Identifying a crystal with a target band gap among crystals of four elements

We sought, among 13 crystals of four elements, a crystal with a band gap of 1.32 eV to within 0.20 eV. Candidates were calculated one after another with MS2 using GPAW. These calculations were performed on structures relaxed earlier with PBE. The mean atomic mass of each candidate is already known and is listed below.

```
candidate            mean atomic mass (u)
AlGaInP3 (Cm)                        50.7
NiCuAuSn (Pmn2_1)                   109.5
KLiHI (P4mm)                         43.5
Cd8Te3Se3S2 (Pm)                     98.9
Y2Ni3SbCl (R3m)                      73.0
TlAuSnF6 (P3m1)                      70.4
BaNaIn3P4 (P-43m)                    69.9
ScAlBr2Cl4 (P-1)                     46.7
AlIn2As2P (Cm)                       72.9
Ga2SbAs2P (Imm2)                     73.7
CuHgH2O2 (P-4m2)                     49.7
KTlSnF6 (P3m1)                       52.9
SnPb3Te2S2 (P4/mmm)                 132.5
```

Earlier results for crystals of four elements show that those with a higher mean atomic mass mostly have a smaller band gap. This trend was used to guide the choice among the candidates.

The first candidate, TlAuSnF6, gives a band gap of 1.89 eV. As the result exceeds the target, we turned to a crystal with a higher mean atomic mass, namely Ga2SbAs2P (73.7 u), which yields 0.00 eV. With the value below the target, the search moved to AlIn2As2P, a crystal with a lower mean atomic mass (72.9 u), which gives 0.89 eV. The search concluded without a match. On the basis of the results obtained and the rule that guided the selection, the desired crystal should have a mean atomic mass between 70.4 u and 72.9 u, but none of the untried candidates falls within this interval. The closest result was that of AlIn2As2P, at 0.89 eV.